We are looking among 15 crystals that contain caesium for one with a band gap of 6.8 eV, give or take 0.3 eV. Candidates are calculated one by one with PBE0@PBE in GPAW 26.7.0. The geometries were taken as relaxed with LDA, a different method from the one used for these results.

For reference, the known values of mean atomic mass are:

| candidate | structure | mean atomic mass (u) |
|---|---|---|
| Cs2GePbI6 | Pmc2_1 | 130.7 |
| CsPbBr3 | I4/mcm | 116.0 |
| Cs2LiYF6 | Fm-3m | 47.6 |
| Cs2YAgF6 | Fm-3m | 57.7 |
| Cs2RbYF6 | Fm-3m | 55.4 |
| Cs2ICl | R-3m | 107.0 |
| CsZnBP2O8 | P-1 | 30.7 |
| CsPbBr2F | P4/mmm | 103.8 |
| Cs3TaO8 | I-42m | 59.0 |
| Cs4GeSnPb2I12 | Pm | 133.0 |
| Cs2KYF6 | Fm-3m | 50.8 |
| Cs2TaNbO6 | P4/mmm | 63.6 |
| Cs2SnPbI6 | Pmc2_1 | 135.3 |
| CsHgSbSe3 | Cmc2_1 | 115.4 |
| Cs2RbTaO8 | I-42m | 55.0 |

The choice is guided by earlier results for crystals that contain caesium, where a higher mean atomic mass usually came with a smaller band gap.

1. The first candidate is Cs4GeSnPb2I12, and its band gap comes out at 3.2 eV.
2. The result is below target, so a lower mean atomic mass is called for. Cs2ICl has 107.0 u and comes out at 6.0 eV.
3. Linear estimate from the last two results: a mean atomic mass of about 99.6 u. Among the candidates left, CsPbBr2F is closest (103.8 u) and gives 3.0 eV.
4. The result for CsPbBr2F moved away from the target, against the rule of thumb, so mean atomic mass is clearly not the whole story. We carry on. Since the value is too low, we try Cs2RbYF6, which has a lower mean atomic mass of 55.4 u. Result: 9.5 eV.
5. From the last two runs, a linear estimate suggests a mean atomic mass near 75.5 u. Cs2TaNbO6 is closest among the rest at 63.6 u, and it comes out at 3.8 eV.
6. The straight line through the two most recent results hits the target at about 59.3 u in mean atomic mass. Nearest remaining is Cs3TaO8, at 59.0 u, giving 6.6 eV.

The search is done, since this crystal is the match. Total: six runs.